The density of TaNb3N4 (P-6m2) depends on the strain along [0001] under uniaxial stress. The setting at which it reaches 9.955 g/cm³, within 0.010 g/cm³, is located here by calculations with PBEsol in VASP. Only the settings -1.5, -0.75, 0, +0.75 and +1.5 % are accessible to calculation.

A first calculation at 0 % yields 10.053 g/cm³. The value obtained so far is too high. Since stretching a crystal usually lowers its density, the next run is made at +0.75 %, which gives 10.005 g/cm³.

On a linear estimate from the preceding two runs, the target should be met near +1.53 %. The next run is at +1.5 %, the nearest setting available, and gives 9.957 g/cm³. The result is thus close enough to the target, and the search is complete after three runs.